Task: among 11 tin-doped crystals, find one with a change in volume per atom of 1.334 %, within 0.100 %. I compute one candidate at a time, using r2SCAN+D3(BJ) in the unnamed plane-wave code.

Known distances to the site's neighbours of the candidates, from earlier calculations:

```
candidate   crystal structure                                                                defect  mean distance to neighbours (Å)
BeAg2SiS4                 I-4                                            Sn-doped, cell of 40 atoms                            2.396
MoSe2                P6_3/mmc                                            Sn-doped, cell of 24 atoms                            2.664
TiAl2O5                  Cmcm                                            Sn-doped, cell of 48 atoms                            2.031
Bi2Sb2Te5S                 Cm                                            Sn-doped, cell of 30 atoms                            3.084
MgZnO2                  P-4m2                                            Sn-doped, cell of 32 atoms                            2.215
Nb3Si                   Pm-3n                                            Sn-doped, cell of 32 atoms                            2.930
AlCuSe2                 I-42d                                            Sn-doped, cell of 32 atoms                            2.579
YSc2InN4                I-4m2  Sn-doped, −0.75% biaxial strain in the (001) plane, cell of 40 atoms                            2.275
GaIn2Se3                   P1                                            Sn-doped, cell of 36 atoms                            2.730
GeS2                 P4_2/nmc                                            Sn-doped, cell of 24 atoms                            2.395
AlGa3O6                    R3                                            Sn-doped, cell of 40 atoms                            2.130
```

Earlier results for tin-doped crystals show that those with a larger distance to the site's neighbours mostly have a smaller change in volume per atom. I use this to choose candidates.

First candidate: Sn-doped BeAg2SiS4. Result: 2.082 %.

The result is above the target, so the next pick has a larger distance to the site's neighbours. That is Sn-doped AlCuSe2, with 2.579 Å, and it gives 1.647 %.

A linear estimate gives a distance to the site's neighbours of about 2.711 Å. Among the remaining candidates, Sn-doped GaIn2Se3 is closest with 2.730 Å. It gives 1.350 %.

This is the crystal I was looking for.